This search covers 9 crystals that contain carbon and looks for a density of 4.1 g/cm³ within 0.3 g/cm³, using PET-MAD-S 1.6 as implemented in UPET 0.3.1 for one candidate after another.

The table below lists the mean atomic mass of each candidate, which is already known.

| candidate | structure | mean atomic mass (u) |
|---|---|---|
| Zr4SiC3 | P6_3/mmc | 54 |
| Hf3TiAl2C2 | P-6m2 | 83 |
| Ta3AlC2 | P6_3/mmc | 99 |
| HfWSiC | R3m | 101 |
| Ta2C | P-31m | 125 |
| Si5Ge2C5 | Pmm2 | 29 |
| Ca3Zr3Sn2C2 | P-4m2 | 66 |
| ZrHfC2 | Fd-3m | 73 |
| ZrSi2C3 | P3m1 | 31 |

Among crystals that contain carbon, a higher mean atomic mass mostly goes with a higher density, according to earlier results. This tells us where to look first. We start with Hf3TiAl2C2, which gives 8.7 g/cm³. Too high. The next candidate is Zr4SiC3, with a lower mean atomic mass of 54 u, and it gives 6.0 g/cm³. A linear estimate from the last two results points to a mean atomic mass of about 34 u. The closest remaining candidate is ZrSi2C3, at 31 u. It gives 4.1 g/cm³. The result lies within the tolerance, so this crystal is the one we wanted.